At which share of Lu replaced by Sc does the lattice parameter c of Lu3TaO7 (C222_1) come to 7.3072 Å, within 0.0020 Å? I tried to answer this with MACE-MPA-0 calculations in MACE 0.3.16. Only the following settings could be computed: 0, 33.3, 66.7, 83.3 and 100 %.

The first calculation, at 66.7 %, comes out at 7.3023 Å. The result is too low, and I do not yet know which way to turn. At 0 %, I get 7.3275 Å. 0 % and 66.7 % lie on either side of the target, so 33.3 % is the natural next step. It gives 7.3080 Å. This falls within the tolerance, and I stopped there. Interpolated between the runs, the point of exactly 7.3072 Å comes at about 38.0 %.